At which biaxial strain in the (010) plane does the in-plane stress of Ti2NiPtSi2 (Pmn2_1) come to -5.680 GPa, within 0.500 GPa? Calculations with PBEsol, carried out in Quantum ESPRESSO, are used to answer this. Runs are possible at -1.5, -0.75, +0.75 and +1.5 %, and at no intermediate or other setting.

Starting at +1.5 %, the calculation gives 5.228 GPa.

The result so far is too high, and since more stretching needs more tensile stress, the setting -0.75 % is the appropriate next step. It gives -2.763 GPa.

The straight line through the two most recent results meets the target at roughly -1.57 %. At -1.5 %, the nearest setting available, the result is -5.764 GPa.

This lies within the tolerance of the target value, and no further runs are needed.

The runs described above are listed in the table below, in the order in which they were carried out.

| strain (%) | in-plane stress (GPa) |
|---|---|
| 1.5 | 5.228 |
| -0.75 | -2.763 |
| -1.5 | -5.764 |